The aim was to find the thickness of a film with (101) faces at which the mean nearest-neighbour distance of Ba2Mg (I4/mcm) reached 3.5369 Å, within 0.0070 Å. This was done with PBEsol calculations in SIESTA. Runs were possible at 5.6, 8.4, 11.2 and 14 Å and at no intermediate or further settings.

The search began at 11.2 Å, which gave 3.5622 Å. The value was too high. Since one run alone did not show which way to go, a second run followed at 5.6 Å, giving 3.4591 Å. Since the target fell between the values at 5.6 Å and 11.2 Å, 8.4 Å was chosen next. It gave 3.5383 Å. That value was close enough to 3.5369 Å, and no further runs were made. In total the search took three runs.

For reference, the runs were gathered in the following table in chronological order.

| thickness (Å) | mean nearest-neighbour distance (Å) |
|---|---|
| 11.2 | 3.5622 |
| 5.6 | 3.4591 |
| 8.4 | 3.5383 |